# Screening crystals that contain tin for a target density of states near the Fermi level

Among 10 crystals that contain tin, the one with a density of states near the Fermi level of 0.32 states/eV per atom, within 0.01 states/eV per atom, was sought by calculating one candidate after another with SCAN in GPAW.

For each candidate, the mean nearest-neighbour distance is already known from previous calculations and is shown below.

| candidate | structure | mean nearest-neighbour distance (Å) |
|---|---|---|
| Ge5Sn3 | P-43m | 2.55 |
| Ba3SiGe2Sn3 | R32 | 3.01 |
| SnP | rock salt | 2.78 |
| SrSn2 | P6/mmm | 3.15 |
| LiMgSn | half-Heusler | 2.76 |
| CaZrIn3Sn3 | P4mm | 3.18 |
| SnAs | rock salt | 2.87 |
| SnBi | rock salt | 3.14 |
| SnSb | rock salt | 3.06 |
| Cu2AuSn | F-43m | 2.73 |

Among crystals that contain tin, a larger mean nearest-neighbour distance has mostly gone along with a higher density of states near the Fermi level in earlier results, which served as a guide in this search.

For SrSn2, the first candidate, the calculated density of states near the Fermi level is 0.45 states/eV per atom. The value is too high, which points to a crystal with a smaller mean nearest-neighbour distance, and SnAs, whose mean nearest-neighbour distance is 2.87 Å, yields 0.32 states/eV per atom. The value is close enough to 0.32 states/eV per atom to identify this crystal as the one sought, after two runs.